The question addressed is which of 13 crystals of 5 elements has a band gap of 1.4 eV, within 0.1 eV. The band gap is calculated one candidate at a time with PBEsol in FLEUR. Relaxation of the crystal structures was carried out earlier with PBE.

The table below lists the known mean atomic mass of each candidate.

```
candidate,structure,mean atomic mass (u)
BaSrHfTiO6,Cm,54.73
ZrHf2TiCu4Si8,I4mm,60.93
LaTiAlSnO6,F-43m,42.85
BaSrHfTiO6,Pmmm,54.73
BaYCuAgO5,P4mm,53.07
Na2BiSbTeS3,Cm,75.06
Ta2Nb2Al10CuAg,I4/mmm,61.81
Ba2Cd2BiAsF2,P4mm,102.67
SrCaZrTiO6,F-43m,36.28
KScHfSnO6,Pm,47.72
YSc2Al2InN6,C2,35.97
MgCdHg2Te3S,Pm,119.09
HfTa2NbGa2Co6,P3m1,93.86
```

For crystals of 5 elements, it is known from earlier results that a higher mean atomic mass mostly goes with a smaller band gap. Candidates are chosen with this in mind.

1. A first calculation was made for Na2BiSbTeS3, giving 0.8 eV.
2. The value is too low. The search moves to a lower mean atomic mass. For ZrHf2TiCu4Si8, with 60.93 u, the result is 0.0 eV.
3. With ZrHf2TiCu4Si8, the result moved in the wrong direction, contrary to the rule of thumb. The mean atomic mass alone is evidently not decisive, and the search was carried on. To bring the result up, a candidate with a lower mean atomic mass is needed. The next calculation is for YSc2Al2InN6, with a mean atomic mass of 35.97 u, and gives 1.4 eV.

Since this crystal meets the target, it is taken as the result of the search, which required three runs.